We're searching for the thickness of a film with (010) faces that gives Ta3CN2 (Amm2) a mean nearest-neighbour distance of 2.071 Å, plus or minus 0.003 Å, by running PET-MAD-S 1.6 in UPET 0.3.1 at several settings. We can only run the calculation at a fixed set of settings, namely 4.6, 9.2, 13.7 and 18.3 Å.

Starting at 4.6 Å, the result is 2.009 Å. So the opening run was at the edge of the range, and it gave too low a value. There is no room to go further out, which means every remaining candidate is on one side. We take 13.7 Å next and get 2.064 Å. That went the right way without reaching the target. Going further, to 18.3 Å, gives 2.071 Å. That is within the tolerance, so the search ends here, after three runs.